# Memo: shear modulus requirement and candidate selection among crystals of space group P2

To find which of 9 crystals of space group P2 reaches a shear modulus of 17.9 GPa (within 2.0 GPa), candidates were run one by one with PBEsol in the unnamed code.

Earlier calculations give the volume per atom for every candidate, as listed below.

| candidate | volume per atom (Å³) |
|---|---|
| Sc2TaNbO8 | 11.527 |
| Hg2TeSe | 27.604 |
| Cd2TeSe | 27.323 |
| SiCO4 | 9.553 |
| TiVWSi6 | 13.170 |
| TaNbBi2O8 | 13.114 |
| GaCuW2O8 | 10.629 |
| Zn2TeSe | 22.568 |
| MgHfTa2O8 | 11.514 |

Earlier results for crystals of space group P2 show that those with a larger volume per atom mostly have a lower shear modulus. This guides the choice of candidates. Starting with GaCuW2O8 gives a shear modulus of 65.3 GPa. With the result too high, the search moves to Zn2TeSe, whose volume per atom is 22.568 Å³, a larger value. It yields 30.4 GPa. A straight line through the last two results puts the target at a volume per atom of about 26.844 Å³. Of the remaining candidates, Cd2TeSe comes nearest (27.323 Å³), and it gives 17.0 GPa. Since this crystal fits, the search stops after three runs.